Finding the biaxial strain in the (001) plane at which Mg5ZnO6 (Cmmm) reaches a target band gap

The question: at which biaxial strain in the (001) plane does the band gap of Mg5ZnO6 (Cmmm) reach 2.88 eV, within 0.01 eV? We answer it with PBEsol calculations in Quantum ESPRESSO. Runs are possible only at -1, -0.5, 0, +0.5 and +1 %.

The first run is at 0 %. It gives 2.77 eV.

This is too low. One run does not show which way to go. So a second run is made at -1 %. It gives 2.88 eV. The result lies within the tolerance, so the search is over.